### Tuning the Debye temperature of SiGe (zinc blende) by share of Ge replaced by C

We want the share of Ge replaced by C at which SiGe (zinc blende) has a Debye temperature of 509.5 K, to within 20.0 K. To find it we run PBE in GPAW 26.7.0 at several settings. Only 0, 25, 75 and 100 % are available as settings for a run.

The first run, at 0 %, gives 447.8 K.

Because the first run already used an extreme setting and its value was too low, the search can only move in one direction. We tried 75 % next, which gives 769.1 K.

From the last two runs, a straight line predicts the target at roughly 14 %. The nearest setting on offer is 25 %. It yields 506.9 K.

That is within the tolerance, so the search ends here.